# Locating a chosen formation energy among crystals of space group Pm

This section searches 11 crystals of space group Pm for a crystal with a formation energy of -1.33 eV/atom, to within 0.07 eV/atom. Each candidate in turn is calculated in VASP 6.6.1 with rev-vdW-DF2.

As a starting point, the mean nearest-neighbour distance of each candidate is taken from earlier calculations and shown in the table.

```
candidate,mean nearest-neighbour distance (Å)
Fe6Se5S,2.2491
HfWMo2Te7Se,2.7087
Mg2CdSnO4,2.0996
Ge3PbTeSe2S,2.5900
Ta3WTe7Se,2.7665
WMo3Se8,2.5504
Ge3SnO4,1.9597
Ge2Sb4Te5S3,2.7873
Pb4Te2SeS,3.0221
TaMoO4,2.0531
SbAs3Te4Se2,2.8374
```

For crystals of space group Pm, earlier results link a larger mean nearest-neighbour distance to a higher formation energy in most cases. The choice of the next candidate follows this rule.

The first candidate is Ta3WTe7Se, whose formation energy comes out at -0.29 eV/atom. Being too high, the value points to a smaller mean nearest-neighbour distance. Accordingly, Fe6Se5S (2.2491 Å) is calculated next, giving -0.34 eV/atom. Since the value exceeds the target, the search moves to Ge3SnO4, whose mean nearest-neighbour distance of 1.9597 Å is smaller. Its result is -1.30 eV/atom. With this result inside the tolerance, the search among the crystals stops here.